Among 11 crystals that contain selenium, the one with a minimum direct gap of 0.47 eV, within 0.07 eV, was sought by calculating one candidate after another with PBEsol+D3(BJ) in GPAW. The following table gathers the mean nearest-neighbour distance of the candidates, taken from earlier calculations.

```
candidate    structure  mean nearest-neighbour distance (Å)
Al2SeS           P-6m2                                 2.37
Mg2Cd4Te5Se       Pmm2                                 2.72
MgZnSe2            R3m                                 2.45
GaSe             P-6m2                                 2.44
Cd2TeSe          P-4m2                                 2.66
MgCd3TeSe3        P3m1                                 2.60
Zn2HgTe2Se       I-4m2                                 2.56
Al2SeS          P6_3mc                                 2.37
Cd3SnTeSe3        P3m1                                 2.67
Mg2SeS           P-4m2                                 2.46
ZnAlAsSe           R3m                                 2.41
```

Among crystals that contain selenium, a larger mean nearest-neighbour distance has mostly gone along with a smaller minimum direct gap in earlier results, which served as a guide in this search.

Starting with MgZnSe2, the calculation yields 1.69 eV.

Since the result lies above the target, the next candidate has a larger mean nearest-neighbour distance. It is Cd2TeSe, at 2.66 Å, and it gives 0.48 eV.

This crystal meets the target within the tolerance and ends the search.